We determine the biaxial strain in the (001) plane at which the band gap of Si3Ge3N8 (Pm) reaches 3.634 eV within 0.010 eV, using PBE calculations in CP2K 2026.2. Structural relaxation was performed with PBEsol before the property calculations. Calculations are available only at the following settings: -2.25, -1.5, -0.75 and 0 %.

The first setting, 0 %, yields 3.474 eV. An extreme setting was tried first. Its result was too low, which leaves only the settings on one side of it. Of these, -0.75 % is run next and gives 3.566 eV. Taking the last two results as linear gives about -1.30 % for the target. The nearest available setting is -1.5 %, with 3.630 eV. This agrees with the target within the tolerance. The search ends after three runs.